### Dependence of the volume per atom of CaTiCd4Sb4 (P2/m) on strain along [010] under uniaxial stress

The question addressed is at which strain along [010] under uniaxial stress the volume per atom of CaTiCd4Sb4 (P2/m) comes to 25.964 Å³, within 0.010 Å³. It is answered with PBEsol calculations in VASP 6.6.1. Only the settings -2.4, -1.2, 0, +1.2 and +2.4 % are available for runs.

The initial calculation is performed at 0 % and yields 25.910 Å³.

The value obtained so far is too low. Since stretching a crystal usually gives it more volume, +2.4 % was run next, and 26.021 Å³ was obtained.

The last two runs, joined by a straight line, point to about +1.2 %. The nearest setting that can be used is +1.2 %, where 25.963 Å³ is found.

At +1.2 %, the value of 25.963 Å³ lies within the tolerance of the target, and the search is ended after three runs.